### Finding the biaxial strain in the (0001) plane that gives ZnBeTeSe (P3m1) a chosen minimum direct gap

At what biaxial strain in the (0001) plane does the minimum direct gap of ZnBeTeSe (P3m1) come to 1.973 eV, within 0.008 eV? I answered this with r2SCAN calculations in VASP 6.6.1. The geometries come from an earlier relaxation with PBEsol. The calculations were limited to the settings -1.5, -0.75, 0, +0.75 and +1.5 %. Any answer therefore refers to one of these values rather than to a point in between.

At -0.75 %, the first calculation gives 1.947 eV.

This is too low, and one run does not show which way to go, so a second run was made at 0 %. It gives 1.912 eV.

A linear estimate based on the last two runs gives about -1.31 %. The nearest available setting is -1.5 %, and there the result is 1.971 eV.

This is close enough to 1.973 eV to meet the tolerance, and so the search ended.